Search for the biaxial strain in the (001) plane that gives Ta3NbWMo3 (Cmm2) a target mean nearest-neighbour distance

The question is at which biaxial strain in the (001) plane the mean nearest-neighbour distance of Ta3NbWMo3 (Cmm2) reaches 2.7617 Å, within 0.0008 Å. Calculations with PBE in Quantum ESPRESSO answer it. Only the settings -0.5, 0, +0.5 and +1 % are available for runs.

The first setting is 0 %. It yields 2.7685 Å.

The result lies above the target. The direction of change is not yet known. A second run follows at -0.5 %. It gives 2.7733 Å.

The last two results define a straight line. It meets the target near +0.71 %. The next run is at +0.5 %, the nearest available setting, and gives 2.7640 Å.

The last change helped but fell short. The next setting, +1 %, lies further in the same direction. It gives 2.7599 Å.

The search ends without a match. The target, 2.7617 Å, falls between the results for +0.5 % and +1 %. These two settings are adjacent. Neither lies within the tolerance. The best result is 2.7599 Å, obtained with +1 %. Interpolating linearly gives about +0.78 %.

The table that follows records each run of the procedure above in its order of execution.

| strain (%) | mean nearest-neighbour distance (Å) |
|---|---|
| 0 | 2.7685 |
| -0.5 | 2.7733 |
| 0.5 | 2.7640 |
| 1 | 2.7599 |